**Finding the pressure that gives MgSn3O4 (P4mm) the required density**

This search finds the pressure that brings the density of MgSn3O4 (P4mm) to 5.676 g/cm³, with a tolerance of 0.050 g/cm³. All runs were done with PBE+D3(BJ) in VASP. Only the settings 0, 2, 4, 6 and 8 GPa can be used here, so any value in between has to be judged from these runs.

Starting at 4 GPa, we obtain 5.944 g/cm³.

At this point the result is too high. It is known that pressure raises the density. Following that, the next run uses 2 GPa, and the value there is 5.694 g/cm³. That result is close enough to the target, and the search ends.